At which biaxial strain in the (110) plane does LuH2 (fluorite) attain a Fermi velocity of 7.707 ×10⁵ m/s, within 0.005 ×10⁵ m/s? r2SCAN calculations in the unnamed code address this. The accessible settings are limited to -0.75, 0, +0.75 and +1.5 %.

Initially, at 0 %, the value is 7.693 ×10⁵ m/s. This is too low, and one run does not indicate the direction, so a second run at +1.5 % follows. It gives 7.619 ×10⁵ m/s. Since the previous step moved away from the target, the search turns to −0.75 %, yielding 7.717 ×10⁵ m/s. The search ends without a match. Results for −0.75 % and 0 %, which are adjacent settings, bracket the target of 7.707 ×10⁵ m/s, but both fall outside the tolerance. Of the two, −0.75 % comes closest at 7.717 ×10⁵ m/s. Linear interpolation places the target near −0.44 %.